Here's the question: at which share of Al replaced by B does the Debye temperature of AlAs (zinc blende) reach 426.6 K, to within 10.0 K? We answer it with PBEsol calculations in VASP. The runs available to us cover 0, 25, 50, 75 and 100 %, and nothing in between.

Our first run is at 50 %, and it returns 475.0 K.

That's too high, and from one run we can't tell which way to move, so the next run is at 0 %. It gives 381.1 K.

From a linear estimate based on the last two runs, the target should be near 24 %, so the next run is at 25 %, the nearest available, giving 422.5 K.

Close enough to 426.6 K, and the search ends after three runs.